The question addressed here is which of 11 crystals that contain oxygen has a band gap of 6.556 eV, within 0.080 eV. The band gap is calculated with r2SCAN in GPAW 26.7.0, one candidate at a time. The crystal structures used here had previously been relaxed with PBEsol.

Prior to the search, the mean atomic mass of each candidate is known. These values are given below.

| candidate | structure | mean atomic mass (u) |
|---|---|---|
| ScAlO3 | I4/mcm | 24.0 |
| ZrTiPb2O6 | I4mm | 64.9 |
| LuVO4 | I4_1/a | 48.3 |
| TaAlGe2O6 | Fm-3m | 44.9 |
| SiO2 | P3_121 | 20.0 |
| ZrCdO3 | R32 | 50.3 |
| Cu2WO4 | spinel | 53.6 |
| Hf2SnO6 | P-3m1 | 63.5 |
| LaYAl2O6 | P4/mmm | 37.8 |
| LiTa2AgO6 | R3 | 57.3 |
| ScBiSeO2 | I4mm | 73.0 |

Among crystals that contain oxygen, a higher mean atomic mass has mostly gone with a smaller band gap in earlier results, and the search makes use of this.

1. The search begins with LuVO4, which gives 2.898 eV.
2. This is too low, so a crystal with a lower mean atomic mass is taken next: SiO2, whose mean atomic mass is 20.0 u. It gives 6.547 eV.

This crystal is therefore the one sought, and the search ends.